Calculations with PBE in VASP are used to find the share of N replaced by C at which Hf4N3 (I4/mmm) has a density of 12.645 g/cm³, within 0.050 g/cm³. Only the settings 0, 33.3, 66.7, 83.3 and 100 % are supported for runs.

A first calculation at 0 % gives 13.456 g/cm³. With the first run at an end of the range and its value too high, only one direction is left to explore. The workflow continues with 66.7 %: 12.787 g/cm³. From the last two runs, a linear estimate places the target at about 81 %. At 83.3 %, the nearest setting available, the result is 12.631 g/cm³. This is within the tolerance of the target, and the search ends after three runs.

The following table records every run in the sequence in which it was carried out.

<table>
<tr><th>share replaced (%)</th><th>density (g/cm³)</th></tr>
<tr><td>0</td><td>13.456</td></tr>
<tr><td>66.7</td><td>12.787</td></tr>
<tr><td>83.3</td><td>12.631</td></tr>
</table>